## Finding the biaxial strain in the (010) plane that gives HfNiSiGe (Pmn2_1) a chosen volume per atom

The task here is to find the biaxial strain in the (010) plane that brings the volume per atom of HfNiSiGe (Pmn2_1) to 15.010 Å³, with a tolerance of 0.040 Å³. The answer comes from calculations with PBEsol using VASP 6.6.1. Calculations are available only at the following settings: -2.4, -1.2, 0, +1.2 and +2.4 %.

The first run, at 0 %, gives 14.651 Å³.
The value so far is too low. Since stretching a crystal usually gives it more volume, the next setting should lie on the side this indicates, so we try +1.2 %. It gives 14.825 Å³.
Taking the last two runs and joining them with a straight line, we expect the target at roughly +2.5 %. The closest available setting, +2.4 %, gives 14.985 Å³.
With this, the target of 15.010 Å³ is met within the tolerance, and the search is complete.